Calculations with MACE-MPA-0 in MACE are used to find the biaxial strain in the (0001) plane at which the strain normal to the plane of CoIr (R-3m) equals 0.6 % to within 0.1 %. Only the settings -1, -0.5, +0.5 and +1 % were available for the runs.

First, +1 % is tried, giving -0.6 %. It is known that a crystal that is stretched in a plane usually gets thinner across it. With the present value too low, the next run therefore uses +0.5 %, which yields -0.3 %. From a straight line through the last two points, about -1.00 % should reach the target. Running at the nearest setting, -1 %, gives 0.6 %. With this value inside the tolerance, the search is complete after three runs.